We look for the share of P replaced by Sb that brings the lattice parameter a of GaIn3P4 (P-43m) to 6.259 Å within 0.030 Å, calculating with PET-MAD-S 1.6 in UPET 0.3.1. Within this protocol, a run can be made at each of 0, 25, 50, 75 and 100 %, and at no setting outside this list.

The first run, at 25 %, gives 5.953 Å. This is too low. One run does not show which way to move, so a second run is made at 75 %. It gives 6.277 Å. The result lies close enough to the target of 6.259 Å, and the search stops after two runs.